## A search over strain along [001] under uniaxial stress for a chosen volume per atom of MgCrO4 (Cmcm)

For MgCrO4 (Cmcm), the question was at which strain along [001] under uniaxial stress its volume per atom would equal 12.188 Å³, to within 0.020 Å³. Runs with PET-OMAD-S in UPET were made to answer it. Only the settings -2, -1, 0, +1 and +2 % were available for the runs.

The search began at 0 %, which gave 12.117 Å³.

At this stage the result was too low. It is known that stretching a crystal usually gives it more volume, so the search moved to +2 %. There the value was 12.280 Å³.

A linear estimate from the last two runs put the target at about +0.9 %, so the next run was made at the nearest available setting, +1 %. It gave 12.198 Å³.

The run at +1 % gave 12.198 Å³, which met the target of 12.188 Å³ after three runs in all.